Which biaxial strain in its plane gives the maximum zone-centre phonon frequency without LO shift we want for MoSeS (single layer)

This search looks for the biaxial strain in its plane at which the maximum zone-centre phonon frequency without LO shift of MoSeS (single layer) hits 425.50 cm⁻¹ to within 1.00 cm⁻¹, using PET-OMat-S as implemented in UPET 0.3.1. Runs are possible only at -3, -1.5, 0, +1.5 and +3 %.

At 0 % the result is 415.11 cm⁻¹. Below target. To learn which way the value moves, we run at +3 % as well and obtain 405.17 cm⁻¹.

The linear estimate from the two latest results is about -3.1 %. At -3 %, the nearest available setting, the result is 425.25 cm⁻¹. That is within the tolerance, so the search ends here.